### Finding the pressure that gives ZnCdTe2 (P3m1) a chosen lattice parameter c

For ZnCdTe2 (P3m1), we need the pressure at which its lattice parameter c comes to 6.989 Å within 0.009 Å. We find it with bond-order runs in LAMMPS. Any run has to use one of 0, 1.5, 3 and 6 GPa.

At 0 GPa, the first result is 7.175 Å. So far the result is too high. Given that pressure usually shortens the lattice parameters, 3 GPa is the natural next step, and it gives 7.077 Å.

A straight line through the last two runs reaches the target at about 5.7 GPa. The nearest available setting is 6 GPa, which gives 6.986 Å. Since this falls within the tolerance, no further run is needed.